# Which of the crystals that contain magnesium reaches a given minimum direct gap

The question here is which of 11 crystals that contain magnesium reaches a minimum direct gap of 5.4 eV, within 0.1 eV. Candidates are calculated one after the other with r2SCANh, using VASP 6.6.1. The geometries were not relaxed with the method used for the values here, but with r2SCAN. Each candidate's mean atomic mass was available from the start and is listed below.

<table>
<tr><th>candidate</th><th>structure</th><th>mean atomic mass (u)</th></tr>
<tr><td>MgHgO2</td><td>R-3m</td><td>64.22</td></tr>
<tr><td>MgCdTe2</td><td>P-4m2</td><td>97.98</td></tr>
<tr><td>MgCdS2</td><td>P-4m2</td><td>50.21</td></tr>
<tr><td>Mg3As2</td><td>P-3m1</td><td>44.55</td></tr>
<tr><td>Mg4ZnO5</td><td>I4/mmm</td><td>24.26</td></tr>
<tr><td>MgSiAsP</td><td>I2_12_12_1</td><td>39.57</td></tr>
<tr><td>Mg3Bi2</td><td>P-3m1</td><td>98.17</td></tr>
<tr><td>NaMgP</td><td>P4/nmm</td><td>26.09</td></tr>
<tr><td>MgHg3Te4</td><td>Pm</td><td>142.06</td></tr>
<tr><td>Mg2ZnCdSe4</td><td>Cm</td><td>67.79</td></tr>
<tr><td>Mg2HfTiO6</td><td>Fm-3m</td><td>37.10</td></tr>
</table>

Among crystals that contain magnesium, earlier results suggest that the minimum direct gap mostly falls as the mean atomic mass rises. The search uses this to choose the next candidate.

Mg3As2 is calculated first, with a result of 2.1 eV.

Too low, so the next choice is Mg4ZnO5, whose mean atomic mass is lower (24.26 u). The result is 5.4 eV.

The search stops here, since this crystal is the one that was looked for.